There are 9 crystals of four elements to choose from. We look for one with a formation energy of -2.989 eV/atom, within 0.060 eV/atom. The formation energy is calculated with PBEsol in VASP 6.6.1, one candidate at a time.

The mean nearest-neighbour distance of each candidate was calculated earlier. The next table gives these values.

\begin{tabular}{lrr}
\hline
candidate & structure & mean nearest-neighbour distance (Å) \\
\hline
La2Ti2SO5 & P4/mmm & 2.15 \\
SnBiSbSe4 & R3m & 2.84 \\
Zn5Hg2TeS6 & R3m & 2.38 \\
Al3Ga2As3P2 & Imm2 & 2.41 \\
TiVMnFe & P4mm & 2.47 \\
La3Rh3Sn2Sb & Amm2 & 2.88 \\
MgZnPb2Sb4 & I-4 & 2.72 \\
NbV3Si3Ge & Pm & 2.53 \\
Zr2Hf2CN3 & P-3m1 & 2.27 \\
\hline
\end{tabular}

For crystals of four elements, earlier results link two properties. A larger mean nearest-neighbour distance mostly comes with a higher formation energy. We pick candidates with this in mind.

We start with MgZnPb2Sb4. The result is 0.063 eV/atom.

We are above the target. Next is La2Ti2SO5, with a smaller mean nearest-neighbour distance of 2.15 Å. Its result is -3.013 eV/atom.

The value agrees with -2.989 eV/atom within the tolerance. So this crystal is the one we wanted.